This section searches 10 crystals of space group P-1 for one with a volume per atom of 32.35 Å³, within 0.40 Å³, calculating one candidate at a time with r2SCAN in VASP.

Known values of mean atomic mass for all candidates:

```
candidate  mean atomic mass (u)
SrGe2O5                   39.11
MgZn2CoF8                 30.50
Na4Ag5P3                  60.35
ScV2GaO8                  28.71
V2AlBiO8                  38.82
ZnH2SO5                   19.94
NbAl9W2                   58.62
Hf3SnO8                   65.18
Zn2PHS5                   35.89
SrC2                      37.21
```

Among crystals of space group P-1, a higher mean atomic mass has mostly gone with a larger volume per atom in earlier results, and the search uses this as a guide. The search begins with Zn2PHS5, which gives 20.51 Å³. Since the result is too low, the next candidate has a higher mean atomic mass. Na4Ag5P3, with 60.35 u, gives 32.17 Å³. With this crystal found, the search is complete after two runs.